Goal: among 12 crystals of space group I2_12_12_1, one with a transverse speed of sound of 3.065 km/s, within 0.070 km/s. The transverse speed of sound is calculated per candidate with r2SCAN in VASP 6.6.1.

Previous calculations provide the mean nearest-neighbour distance of each candidate. The table lists them.

| candidate | mean nearest-neighbour distance (Å) |
|---|---|
| CdSiAsP | 2.3675 |
| CdSiSbAs | 2.5157 |
| SiGe | 2.3819 |
| InAgTeSe | 2.6835 |
| MgGeAsP | 2.4162 |
| SiC | 1.8016 |
| AlGaSbAs | 2.5172 |
| MgGeSbAs | 2.5555 |
| AlGaBiAs | 2.5420 |
| MgSiAsP | 2.3573 |
| SiSn | 2.5049 |
| AlGaAsP | 2.3894 |

Earlier results for crystals of space group I2_12_12_1 show that those with a larger mean nearest-neighbour distance mostly have a lower transverse speed of sound. This guides the choice of the next candidate.

We start with AlGaAsP and obtain a transverse speed of sound of 3.615 km/s. The result exceeds the target. We pick a crystal with a larger mean nearest-neighbour distance, CdSiSbAs at 2.5157 Å, and obtain 2.368 km/s. Drawing a straight line through the last two results gives a mean nearest-neighbour distance of about 2.4451 Å for the target. Next, then, is MgGeAsP (2.4162 Å), with 2.998 km/s. This is the crystal the search was looking for.